To find which of 9 crystals of space group P-3m1 reaches a maximum zone-centre phonon frequency without LO shift of 1091 cm⁻¹ within 10 cm⁻¹, we ran PBEsol calculations in VASP 6.6.1, one candidate at a time. From earlier calculations we had the following values of mean nearest-neighbour distance for the candidates.

```
candidate,mean nearest-neighbour distance (Å)
Ta3Cu2,2.5811
CsAu3S2,2.5512
CaZn2P2,2.5063
BaNa2MgP2O8,1.7809
Ca2NF,2.4280
In2CuAu,2.6580
Ca3Sb2,3.1478
CrNiSe2,2.4876
SnPb2SeS2,2.9359
```

The choice followed earlier results for crystals of space group P-3m1, in which a larger mean nearest-neighbour distance was mostly accompanied by a lower maximum zone-centre phonon frequency without LO shift.

For SnPb2SeS2, the first candidate, the result was 223 cm⁻¹. Since the result was too low, we chose BaNa2MgP2O8, with a smaller mean nearest-neighbour distance (1.7809 Å). Its result was 1094 cm⁻¹. So this was the crystal in question, found after two runs.